Locating the pressure at which Mo5SiB2 (I4/mcm) reaches a target mean nearest-neighbour distance

Mo5SiB2 (I4/mcm): the pressure is sought at which the mean nearest-neighbour distance equals 2.273 Å within 0.001 Å. Runs use r2SCAN in GPAW. Runs are available only at 0, 2.5, 5, 7.5 and 10 GPa.

Starting at 2.5 GPa, the calculation gives 2.289 Å. Pressure usually brings the atoms closer together. With the value too high, the next run uses 7.5 GPa and gives 2.278 Å.

By a linear estimate the target lies at about 9.8 GPa. The next run is at the nearest available setting, 10 GPa: 2.273 Å. This meets the target of 2.273 Å within tolerance, so no further runs are needed.